# Finding the pressure at which TaVO5 (Cmmm) reaches a target change in volume per atom

At which pressure does the change in volume per atom of TaVO5 (Cmmm) reach -1.085 %, within 0.200 %? This question is answered by calculations with PBEsol in SIESTA. Runs are available at 1.5, 3, 4.5 and 6 GPa and at no other settings.

We begin at 3 GPa and obtain -2.151 %.
The result falls short of the target. With only one run, the direction is not yet known, so 6 GPa is tried next, giving -4.260 %.
The last two runs suggest, by a linear estimate, a setting of about 1.5 GPa. The closest one available is 1.5 GPa, and it yields -1.087 %.
With this value the target of -1.085 % is met within the tolerance, and the search is finished.